## Candidate search for a specified change in volume per atom among point defects in crystals that contain tin

Calculations with r2SCAN+D3(BJ) in VASP were run on one candidate at a time to find which of 10 point defects in crystals that contain tin had a change in volume per atom of −1.550 %, within 0.100 %.

The following values of distance to the site's neighbours, one per candidate, came from earlier calculations.

```
candidate	crystal structure	defect	mean distance to neighbours (Å)
HfSnSe2S2	P3m1	Sb-doped, cell of 24 atoms	2.882
SnO	P4/nmm	In-doped, cell of 32 atoms	2.324
Sn4Se5S3	Cm	In-doped, cell of 24 atoms	2.690
HfSnSeS3	P3m1	As-doped, cell of 24 atoms	2.640
TaSnSeS3	Pm	Ga-doped, cell of 24 atoms	2.557
GeSn2Se6	P-3m1	Bi-doped, cell of 36 atoms	2.807
HfSnSe4	P-3m1	Te-doped, cell of 24 atoms	2.876
TiSnS4	P-3m1	In-doped, cell of 24 atoms	2.592
Sn2AsPCl2	Pm	25% S	2.563
ZrSn2SeS5	P3m1	As-doped, cell of 36 atoms	2.711
```

Candidates were picked using a trend seen in earlier results for point defects in crystals that contain tin, where those with a larger distance to the site's neighbours mostly showed a larger change in volume per atom.

Starting with Sn2AsPCl2 with 25% S, the result was 0.458 %.

Since the last result exceeded the target, In-doped SnO was tried next, as its distance to the site's neighbours of 2.324 Å was smaller. It gave −1.605 %.

Its result lay close enough to the target of −1.550 %, so this was the crystal that was looked for.